Candidates: 11 crystals of space group P-43m. The mean nearest-neighbour distance of each is calculated in turn with PBEsol in VASP until one reaches 2.690 Å within 0.010 Å. Known mean atomic mass for all candidates:

\begin{tabular}{lr}
\hline
candidate & mean atomic mass (u) \\
\hline
Ti4PdPt3Si4 & 83.0 \\
SiGe4Sn3 & 84.3 \\
Zn3HgS4 & 65.6 \\
Al4SbP3 & 40.3 \\
ZrTi3Pd4Sn4 & 94.6 \\
GaIn3Sb4 & 112.7 \\
Zn4TeSe3 & 78.3 \\
Si3C5 & 18.0 \\
Al3InSb4 & 85.4 \\
RbK3Na4S4 & 35.2 \\
Pr3BePTe4 & 108.1 \\
\hline
\end{tabular}

Within crystals of space group P-43m, earlier results link a higher mean atomic mass to a larger mean nearest-neighbour distance in most cases. The selection relies on this.

Candidate 1: ZrTi3Pd4Sn4. Result: 2.664 Å. The result is below the target, so the next candidate has a higher mean atomic mass: Pr3BePTe4, at 108.1 u. It gives 2.698 Å. The target of 2.690 Å is met by this crystal, and the search stops here.